The task is to find the pressure at which ZnPb2Te3 (I4/mmm) has a lattice parameter a of 4.545 Å, within 0.004 Å. Each trial is a PBE calculation in CP2K. Runs are available at 0, 0.5, 1 and 2 GPa only, so the answer must be sought among these settings.

The opening run is made at 0 GPa, and it returns 4.566 Å. It is known that pressure usually shortens the lattice parameters. With the present result too high, that points us towards 0.5 GPa, and the calculation there gives 4.543 Å. We are within the tolerance, so the search is complete.